### Dependence of the mean nearest-neighbour distance of GaInP2 (R3m) on share of P replaced by Sb

The share of P replaced by Sb required for GaInP2 (R3m) to have a mean nearest-neighbour distance of 2.587 Å, within a tolerance of 0.020 Å, is found through a series of PBE calculations in VASP 6.6.1. Calculations are available only at the settings 0, 25, 50, 75 and 100 %.

At 25 %, the initial run gives 2.509 Å.

The value is below the target, but one result cannot show how the setting should change. A second run at 75 % gives 2.665 Å.

Following a straight line through the two latest results leads to about 50 %. The nearest setting, 50 %, produces 2.594 Å.

The result therefore matches the target of 2.587 Å within the tolerance, and no further runs are needed.